Search among films that contain calcium for a target density of states near the Fermi level

Candidates are taken from 11 films that contain calcium and calculated one by one with VASP at the PBEsol level, until one has a density of states near the Fermi level within 0.02 states/eV per atom of 0.33 states/eV per atom.

Values of the mean nearest-neighbour distance, known from earlier calculations, are:

| candidate | crystal structure | film | mean nearest-neighbour distance (Å) |
|---|---|---|---|
| SrCaLa2(11-20) | – | 8 Å, Ca at the surface | 3.505 |
| CaGaN(100) | P4/nmm | 7.1 Å | 1.991 |
| Ca2P(10-11) | R-3m | 3.5 Å | 2.708 |
| Ca2N(11-20) | – | 9 Å, Ca at the surface | 2.264 |
| CaMn2P2(11-20) | P-3m1 | 3.7 Å | 2.344 |
| CaAg(100) | Cmcm | 6.1 Å | 2.934 |
| CaNiAgP2(100) | I-4m2 | 8.1 Å | 2.380 |
| CaSb2(010) | Cmcm | 6.4 Å | 3.066 |
| CaLaMg2Ag4(110) | – | 10 Å, Ca at the surface | 2.869 |
| Ca2GaAg(010) | Amm2 | 8.2 Å | 2.852 |
| Sr3CaZn2P3Br3(110) | – | 9 Å, Zn at the surface | 2.925 |

Earlier results for films that contain calcium show that those with a larger mean nearest-neighbour distance mostly have a higher density of states near the Fermi level. This guides the choice of candidates. For CaMn2P2(11-20), the first candidate, the calculation gives 0.58 states/eV per atom. Too high. Next candidate with a smaller mean nearest-neighbour distance: CaGaN(100) (1.991 Å), result 0.32 states/eV per atom. This crystal is the one that was looked for.